### Finding the biaxial strain in the (0001) plane that gives ZnS (wurtzite) a target band gap

The question here is at which biaxial strain in the (0001) plane the band gap of ZnS (wurtzite) reaches 2.497 eV, within 0.003 eV, and we answer it with LDA calculations in SIESTA. Because runs can only be done at 0, +0.75, +1.5 and +2.25 %, the question has to be settled at one of these settings.

At +1.5 %, the first calculation yields 2.426 eV. The value is too low, and one run cannot show which direction helps, so we add a run at 0 %, giving 2.505 eV. Because the runs at 0 % and +1.5 % lie on either side of the target, we run at +0.75 % next and obtain 2.492 eV. No available setting gives a result within the tolerance. The target, 2.497 eV, falls between what 0 % and +0.75 % produce, and these two are neighbours in the range. Of them, +0.75 % comes closest at 2.492 eV. Interpolating linearly between the two results puts the target at roughly +0.46 %.